**The effective hole mass of crystals that contain aluminium and the choice of a crystal**

The task is to find which of 11 crystals that contain aluminium has an effective hole mass of 0.75 mₑ, within 0.02 mₑ. The effective hole mass is calculated with SCAN in VASP, one candidate at a time. The structures used here are not relaxed with the present method but had been relaxed earlier with r2SCAN.

Previous calculations provide the band gap for all candidates. They are shown in the table that follows.

```
candidate      structure  band gap (eV)
AlBP2               P3m1           0.84
Al3Ga3In2As8          C2           0.75
Al4CdAs4Se           R3m           1.88
AlGa2As2P             Cm           1.65
Al2Ga4SbAs3P2         Cm           0.69
AlGa2In3P6            Cm           1.31
Al4As3P             Pmm2           1.61
MgAl2SnO6            R32           2.22
AlGa2InP4           Amm2           1.59
AlB5O               C2/m           0.89
Sc2AlGaO6          P-6m2           3.79
```

Among crystals that contain aluminium, a larger band gap has mostly gone together with a larger effective hole mass in earlier results, and the search makes use of this.

The search starts with Al3Ga3In2As8. Its effective hole mass is 0.15 mₑ. Since the value is too low, the next candidate is MgAl2SnO6, with a larger band gap of 2.22 eV. Its result is 0.74 mₑ. The result meets the target of 0.75 mₑ within the tolerance, and this crystal is the one sought.